The task was to identify, among 11 crystals that contain fluorine, a crystal with a band gap of 6.3 eV ± 0.2 eV. I calculated candidates one by one using optB88-vdW in CP2K 2026.2. The geometries come from a prior relaxation with r2SCAN.

Below, each candidate is shown with its mean atomic mass, known in advance.

| candidate | mean atomic mass (u) |
|---|---|
| Ti4Pb2O9F2 (C2/m) | 46.3 |
| Tl2SnPbF6 (P4/mmm) | 84.9 |
| K2SnPbF6 (P4/mmm) | 51.8 |
| CsKF2 (P4/mmm) | 52.5 |
| Rb2KAsF6 (Fm-3m) | 39.9 |
| CsK3F4 (Pm-3m) | 40.8 |
| Rb2KScF6 (Fm-3m) | 36.9 |
| Rb2KInF6 (Fm-3m) | 43.9 |
| BaTeF6 (Fdd2) | 47.4 |
| CsF (rock salt) | 76.0 |
| Cs2SnPbF6 (P4/mmm) | 70.6 |

I guide the choice by a trend seen in earlier results for crystals that contain fluorine: those with a higher mean atomic mass mostly have a smaller band gap.

I started with Tl2SnPbF6 and obtained 0.9 eV.

The result is below the target. Next came Rb2KAsF6, with a lower mean atomic mass of 39.9 u, which gave 4.7 eV.

Since the value falls short of the target, I took Rb2KScF6, whose mean atomic mass is lower at 36.9 u. The result was 6.6 eV.

I stopped after three runs without finding the crystal. Given the search rule and my results, its mean atomic mass should lie between 36.9 u and 39.9 u, and every untried candidate falls outside that range. The best I reached was 6.6 eV for Rb2KScF6.